The goal is to find the pressure at which the maximum zone-centre phonon frequency without LO shift for SrTiO3 (cubic perovskite) comes to 548 cm⁻¹, within 1 cm⁻¹. I ran r2SCAN calculations in VASP at several settings. The calculations can only be done at 0, 1.5, 3 and 4.5 GPa. Any answer has to come from that set.

The first run, at 0 GPa, gives 540 cm⁻¹.

Since the first run used an extreme setting and its value was too low, the search can only move one way from there. The next run, with 3 GPa, gave 560 cm⁻¹.

A straight line through the last two runs hits the target at about 1.2 GPa. The nearest setting available is 1.5 GPa, which gives 548 cm⁻¹.

Good enough, as it's inside the tolerance, and the search ends there.